Which biaxial strain in the (001) plane brings the strain normal to the plane of TiNbMoN3 (Amm2) to 0.85 % within 0.08 %? Runs with r2SCAN in VASP answer this. We can only run the calculations at -1.6, -0.8, +0.8 and +1.6 %.

The first run, at −0.8 %, gives 0.40 %. The current value is too low, and a crystal that is stretched in a plane usually gets thinner across it. We therefore try −1.6 % and get 0.84 %. This lies within the tolerance of the target. The search took two runs.